**Sc2GaInN4 (Pmm2): adjusting biaxial strain in the (001) plane to obtain a required volume per atom**

This brief records a search for the biaxial strain in the (001) plane that brings the volume per atom of Sc2GaInN4 (Pmm2) to 11.681 Å³, to within 0.020 Å³, using PBE as implemented in VASP. The admissible settings are limited to -0.5, 0, +0.5 and +1 %.

The search begins at +1 %, which gives 11.712 Å³.

At this stage the result is too high. It is known that stretching a crystal usually gives it more volume. The search therefore moves to +0.5 %, where the value is 11.626 Å³.

Although the target of 11.681 Å³ lies between the results for the neighbouring settings +0.5 % and +1 %, neither is within the tolerance. The closest result belongs to +1 %, namely 11.712 Å³. By linear interpolation, the target would be reached at approximately +0.82 %.